# The biaxial strain in the (100) plane at which Si3Ge (P-4m2) reaches a given minimum optical phonon frequency

For Si3Ge (P-4m2), the question is which biaxial strain in the (100) plane brings the minimum optical phonon frequency to 133.3 cm⁻¹, within 0.4 cm⁻¹. Runs with PBE in CP2K settle it. For this question the available settings are 0, +1.2, +2.4 and +3.6 %, and the answer must be drawn from among them.

We begin at 0 % and obtain 124.7 cm⁻¹.

Because the opening run used a setting at the end of the range and fell short, every remaining candidate lies on a single side of it. We take +1.2 % next and obtain 128.1 cm⁻¹.

The step was in the right direction but too short. A run further on, at +2.4 %, gives 130.9 cm⁻¹.

A straight line through the last two points meets the target at about +3.4 %. The nearest available setting, +3.6 %, yields 133.1 cm⁻¹.

This is close enough to the target, and no further run is needed.